This search goes through 13 crystals of space group P31m one at a time, calculating the Young's modulus with GFN1-xTB in tblite, until one reaches 265.71 GPa within 10.00 GPa. Values of volume per atom already calculated for the candidates:

```
candidate   volume per atom (Å³)
B6P5N                     10.778
B6AsN5                     7.061
Ga5InAs3P3                23.399
Si5Sn                     23.317
Si5PbC6                   12.050
Al6SbAs3P2                21.928
Al5GaP6                   21.598
In6As3P2N                 25.195
Si2GeSn                   24.799
Al6As3P2N                 19.614
Al5InP6                   22.287
Si3Ge2PbC6                12.397
B6AsP2N3                   9.228
```

Among crystals of space group P31m, a larger volume per atom has mostly gone with a lower Young's modulus in earlier results. The search uses this as a guide. The first candidate is Al5InP6, and its Young's modulus comes out as 86.28 GPa. Too low. Moving to a smaller volume per atom, we try Si3Ge2PbC6 (12.397 Å³), which gives 266.90 GPa. That matches the target of 265.71 GPa. Search closed after two runs.